This run series determines the biaxial strain in its plane at which the minimum optical phonon frequency of TaS2 (single layer) reaches 221.89 cm⁻¹, within 1.00 cm⁻¹. Each run is an LDA calculation in Quantum ESPRESSO. Calculations are restricted to the settings 0, +0.8, +1.6 and +3.2 %.

The search starts at 0 %. The result is 229.01 cm⁻¹.

With +1.6 %, the second run gives 221.68 cm⁻¹. It is chosen because the first run, made at the end of the range, gave a value that is too high. Only one side of the range was left to search. The target of 221.89 cm⁻¹ is reached within the tolerance. The search stops after two runs.